## Biaxial strain in its plane as a control on the film height of Hf2TiS6 (single layer)

The aim is to find the biaxial strain in its plane at which Hf2TiS6 (single layer) attains a film height of 3.00 Å, to within 0.01 Å. Calculations with PBE in CP2K provide the answer. Only the settings -1.5, -0.75, 0, +0.75 and +1.5 % enter the calculations, so the answer must come from among them.

A first run at 0 % returns 2.95 Å. We need a second point to find the direction, as the result is too low. At -0.75 %, the calculation yields 2.97 Å. The linear estimate from the last two runs points to about -1.87 %. We run the nearest available setting, -1.5 %, and obtain 3.00 Å. The value now falls within the tolerance, which ends the search after three runs.